### PI5 (P4/nmm): finding the pressure that gives a target density

The aim is to find the pressure at which the density of PI5 (P4/nmm) reaches 5.55 g/cm³, within 0.06 g/cm³. Calculations with rev-vdW-DF2 in Quantum ESPRESSO are used to answer this. Runs can be performed at 0, 2, 4 and 8 GPa, and at no settings in between.

We start at 2 GPa, where the calculation yields 5.20 g/cm³. At this point the result is too low. It is known that pressure raises the density. This points the search toward 8 GPa, where the value is 5.98 g/cm³. A straight line through the last two runs reaches the target at about 4.7 GPa. The nearest available setting is 4 GPa, which gives 5.52 g/cm³. Since this falls within the tolerance, the search is finished.